Among 12 crystals of 5 elements, one with a minimum direct gap of 1.261 eV, to within 0.090 eV, is sought. Each candidate is calculated in turn with PBE in CP2K. All calculations use crystal structures relaxed previously with LDA. Below, each candidate is listed with its known mean atomic mass.

| candidate | structure | mean atomic mass (u) |
|---|---|---|
| BaSrTiSnO6 | Pmmm | 49 |
| HfSiGeSnO8 | I-4m2 | 44 |
| LaScAlBiO6 | R3 | 52 |
| Li2SnBiAsS6 | P3 | 55 |
| BaSrZrPbO6 | Pmmm | 62 |
| Na2SnBiAsS6 | P3 | 58 |
| Cs2TiIBrCl4 | I4mm | 74 |
| ZrSnPb2S2O4 | I4/m | 75 |
| SrTiSnPbO6 | I-4 | 56 |
| SrCaTi4Pb2O12 | I4/mmm | 46 |
| SrCaTiSnO6 | Pmm2 | 39 |
| BaSrZrSnO6 | Pmmm | 53 |

The choice among crystals of 5 elements is guided by earlier results. Within crystals of 5 elements, a higher mean atomic mass mostly comes with a smaller minimum direct gap. First, HfSiGeSnO8 is calculated: 2.552 eV. This is too high, so a crystal with a higher mean atomic mass is next: Na2SnBiAsS6, at 58 u. It gives 1.494 eV. A linear estimate from the last two results gives a mean atomic mass of about 61 u. Of the remaining candidates, BaSrZrPbO6 (62 u) is closest. It yields 2.216 eV. BaSrZrPbO6 goes against the rule of thumb and moves away from the target. Other factors than the mean atomic mass play a part, and the search goes on. Since the value is above the target, Cs2TiIBrCl4 is chosen for its higher mean atomic mass of 74 u. Its result is 1.224 eV. Cs2TiIBrCl4 yields 1.224 eV and ends the search after four runs.